The question was at which thickness of a film with (010) faces the ionisation energy of GaAlAs2 (Cm) reached 5.54 eV, within 0.02 eV. It was answered with r2SCAN calculations in VASP. Runs were available for 4, 6, 8 and 10 Å, and only for these.

The run at 8 Å came first and yielded 5.63 eV. The first value exceeded the target, and a second run at 10 Å was needed to find the direction. It gave 5.54 eV. This lay close enough to 5.54 eV, and the search was ended after two runs.